## The pressure at which Al3In2P4N (R3m) reaches a target density

For Al3In2P4N (R3m), we search for the pressure at which the density equals 3.85 g/cm³ within 0.01 g/cm³. All runs use LDA in CP2K. Runs are possible at 0, 2, 4 and 6 GPa, and at no other setting.

The search begins at 0 GPa, which gives 3.76 g/cm³.

The current result is too low. We use the fact that pressure raises the density and choose 4 GPa as the next setting. This run gives 3.93 g/cm³.

Through the last two results, a straight line hits the target near 2.1 GPa. At 2 GPa, the nearest setting we can use, we get 3.85 g/cm³.

This matches the target 3.85 g/cm³ within the tolerance, so no further run is needed. The search uses three runs.